**Which biaxial strain in the (10-10) plane sets the volume per atom of Al2AsP (P3m1) to a given value**

The aim is the biaxial strain in the (10-10) plane at which Al2AsP (P3m1) has a volume per atom of 22.69 Å³ (tolerance 0.08 Å³). Runs were done with SevenNet-0 in SevenNet. Only -1.5, 0, +1.5 and +3 % can be run, and nothing in between.

At 0 % the result is 22.15 Å³.

The last value is too low, and stretching a crystal usually gives it more volume. The next setting is therefore +1.5 %, with a result of 22.52 Å³.

Continuing in the same direction to +3 % gives 22.90 Å³.

Result: no match. The neighbouring settings +1.5 % and +3 % straddle 22.69 Å³, and neither is within the tolerance. +1.5 % is nearest, at 22.52 Å³, and a linear estimate between them places the target at about +2.2 %.